**Choice of the pressure for a prescribed product of resistivity and mean free path of Fe (bcc)**

Objective: the pressure at which Fe (bcc) has a product of resistivity and mean free path of 5.43 ×10⁻¹⁶ Ω m², to within 0.01 ×10⁻¹⁶ Ω m². Method: RPBE as implemented in VASP 6.6.1. Calculations are available only at the following settings: 0, 2, 4, 6 and 8 GPa.

The first run, at 0 GPa, gives 5.65 ×10⁻¹⁶ Ω m². An extreme setting was tried first. Its result was too high, which leaves only the settings on one side of it. Of these, 4 GPa is run next and gives 5.52 ×10⁻¹⁶ Ω m².

A straight line through the last two runs reaches the target at about 6.8 GPa. The nearest available setting, 6 GPa, gives 5.48 ×10⁻¹⁶ Ω m². A linear fit to the two most recent results places the target near 8.5 GPa. At 8 GPa, the nearest setting available, the result is 5.43 ×10⁻¹⁶ Ω m². As this is within tolerance of the target value, no further runs are needed.